The task is to find the pressure that gives Al3Pt2 (P-3m1) a basal-plane product of resistivity and mean free path of 14.06 ×10⁻¹⁶ Ω m² within 0.05 ×10⁻¹⁶ Ω m². Each run is a PBEsol calculation in VASP. Runs are restricted to the following settings: 0, 5, 10 and 20 GPa.

A first calculation at 0 GPa returns 14.38 ×10⁻¹⁶ Ω m². The opening run was at the limit of the settings and gave too high a value. All other settings are therefore on the same side, and 5 GPa came next. It returned 14.09 ×10⁻¹⁶ Ω m². That is within the tolerance, so the search stops here.